The task is to pick, from 14 crystals that contain iron, a crystal whose volume per atom is 16.728 Å³, give or take 0.400 Å³. Each candidate is calculated in turn with MACE-MPA-0, using MACE. We already know the mean atomic mass of every candidate. It is shown in the table below.

```
candidate   structure  mean atomic mass (u)
Ca2FeMoBi4      P-4m2                 133.5
Fe2PbO4          Ama2                  54.7
LaFe2AsN         Cmcm                  67.9
FeNi             R-3m                  57.3
ZnFe2S4        spinel                  43.6
Ga3Fe        P4_2/mnm                  66.3
AlFe3Co            Cm                  50.7
EuFe2As2       I4/mmm                  82.7
Fe2Si        P6_3/mmc                  46.6
La2FeSnS6       Fm-3m                  64.5
Fe2CoPd          Pmmm                  69.3
MnFe3Ni4       I4/mmm                  57.2
Sr2FeH6         Fm-3m                  26.3
FeCoB2           Amm2                  34.1
```

Earlier calculations on crystals that contain iron show a trend that guides our choice: crystals of this kind with a higher mean atomic mass mostly have a larger volume per atom.

First we take FeNi, for which the volume per atom is 11.430 Å³. Since the value is too low, a crystal with a higher mean atomic mass is chosen next. This is EuFe2As2, with 82.7 u, and it gives 16.608 Å³. This matches the target of 16.728 Å³, so this crystal is the one we were looking for. The search took two runs.